Here the biaxial strain in the (010) plane is varied until the volume per atom of Ta3Mn3Sb2 (Pmm2) comes to 16.1 Å³, allowing 0.1 Å³ either way. Each run is a PBE calculation in the unnamed plane-wave code. Of all the settings one might want, only -2.4, -1.2, 0, +1.2 and +2.4 % can actually be computed.

A first run at +1.2 % comes out at 16.9 Å³.

The value so far is too high. Since stretching a crystal usually gives it more volume, the next setting to try is -1.2 %, which gives 16.4 Å³.

A straight line through the last two runs reaches the target at about -2.6 %. The nearest available setting is -2.4 %, which gives 16.1 Å³.

That counts as a match for the target, and the search is finished after three runs.

Below is a summary of the runs discussed so far, listed in the order they were done.

```json
[
  {"strain (%)": 1.2, "volume per atom (Å³)": 16.9},
  {"strain (%)": -1.2, "volume per atom (Å³)": 16.4},
  {"strain (%)": -2.4, "volume per atom (Å³)": 16.1}
]
```